The task is to find, among 11 crystals of space group Cm, one with a formation energy of -2.39 eV/atom to within 0.07 eV/atom. I run PW91 in SIESTA 5.4.2 for one candidate after another.

The mean nearest-neighbour distance of each candidate is known from earlier calculations and is listed below.

| candidate | mean nearest-neighbour distance (Å) |
|---|---|
| Ti3VC2N2 | 2.102 |
| Zr2SiGe3 | 2.679 |
| Al2GaInO6 | 1.876 |
| Zr3Ti3N4 | 2.128 |
| Rb2K2Se3S3 | 2.716 |
| Si5Ge5Sn2 | 2.486 |
| Zn3CdO4 | 2.024 |
| ZrTi7N4 | 2.089 |
| ScIn3O6 | 2.103 |
| Mg6ZnCdO8 | 2.012 |
| Zr3Hf2TiN4 | 2.191 |

Earlier results for crystals of space group Cm show that those with a larger mean nearest-neighbour distance mostly have a higher formation energy. I use this to choose the next candidate.

For Zn3CdO4, the first candidate, the formation energy comes out as -1.37 eV/atom. Too high, so I move to a smaller mean nearest-neighbour distance and pick Al2GaInO6 (1.876 Å). The result is -2.32 eV/atom. This meets the target: Al2GaInO6 has -2.32 eV/atom, found in two runs.